### Comparing crystals that contain bismuth against a target minimum direct gap

Which of 11 crystals that contain bismuth has a minimum direct gap of 0.56 eV, within 0.10 eV? The minimum direct gap is calculated for one candidate at a time, with PBEsol in GPAW. Before these calculations, all structures were relaxed with PBE.

Each candidate is listed here with its mean atomic mass, which needs no new calculation.

```
candidate   structure  mean atomic mass (u)
Ge2Bi2Te4S         Cm                 122.9
K2NbBiO6        Fm-3m                  47.6
Sr2VBiO6         I4/m                  53.1
KZr2BiO6         Amm2                  52.7
B3BiO6             C2                  33.7
La2Al3BiO9       Cmmm                  47.4
Cs3BiSbCl9       P3m1                  74.9
CsZr2BiO6      P4/mmm                  62.0
ScAl2BiO6          R3                  40.4
Bi2SO2         I4/mmm                  96.4
Ba2TaBiO6         R-3                  76.1
```

Within crystals that contain bismuth, those with a higher mean atomic mass have mostly shown a smaller minimum direct gap in earlier results, and this guides the search.

For Cs3BiSbCl9, the first candidate, the calculated minimum direct gap is 2.78 eV.

To bring the value down, the search moves to a higher mean atomic mass. With 122.9 u, Ge2Bi2Te4S is chosen, and it gives 0.24 eV.

The result lies below the target. The next candidate therefore has a lower mean atomic mass: Bi2SO2, at 96.4 u, which gives 1.52 eV.

No match was found. The expected mean atomic mass lies between 96.4 u and 122.9 u, based on the results collected and on the rule that steered the search. None of the candidates not yet tried falls inside this interval. The one that came closest was Ge2Bi2Te4S, with 0.24 eV.